**Finding the pressure at which CoSbS (Pmn2_1) reaches a target lattice parameter c**

Which pressure gives CoSbS (Pmn2_1) a lattice parameter c of 5.697 Å, within 0.004 Å? Runs with PBEsol in GPAW are carried out until this is settled. Each run must use one of the following settings: 0, 2.5, 5 and 7.5 GPa.

A first calculation is made at 0 GPa. The result is 5.755 Å.

Because the current value is too high and pressure usually shortens the lattice parameters, the setting is moved accordingly. The run at 2.5 GPa gives 5.724 Å.

According to a straight line through the last two points, the target lies at roughly 4.7 GPa. At 5 GPa, the nearest available setting, the value is 5.697 Å.

The result falls within the tolerance, and the search stops after three runs.